We ask at which strain along [1-100] under uniaxial stress the density of Hf2Ta3C5 (R-3m) reaches 13.55 g/cm³, within 0.01 g/cm³. PET-OMat-S calculations in UPET answer this. Calculations are available only at -1, -0.5, 0, +0.5 and +1 %.

At 0 %, the result is 13.62 g/cm³. Because stretching a crystal usually lowers its density, a result that is too high points to +1 %. That setting gives 13.55 g/cm³. The result lies within the tolerance. The search ends after two runs.